Using r2SCAN in VASP, runs on As3N5 (Imm2) are made at several values of biaxial strain in the (100) plane until the band gap comes to 1.615 eV, within 0.009 eV. No settings other than -2.4, -1.2, 0, +1.2 and +2.4 % could be computed in this series.

A first calculation was made at 0 %. It gave 1.579 eV. The value falls short of the target, and one run alone does not indicate the direction. A second run at +1.2 % gave 1.527 eV. The last two results, joined by a straight line, indicate roughly −0.8 %. At −1.2 %, the closest setting, the result was 1.618 eV. The result agrees with the target of 1.615 eV within the tolerance, so no further runs are needed. The search took three runs.